### Finding the strain along [0001] under uniaxial stress that gives CoNi4Si10 (R-3m) a target mean nearest-neighbour distance

For CoNi4Si10 (R-3m) we ask which strain along [0001] under uniaxial stress gives a mean nearest-neighbour distance of 2.311 Å within 0.001 Å. The answer comes from a series of PBE calculations carried out in VASP. We can only run the calculation at the following settings: -3, -2, -1 and 0 %.

At -1 %, the starting point, the result is 2.321 Å. The current value is too high, and since stretching a crystal usually moves its atoms apart, we choose -2 % for the next run. It yields 2.311 Å. This matches the target of 2.311 Å within the tolerance, so the search stops after two runs.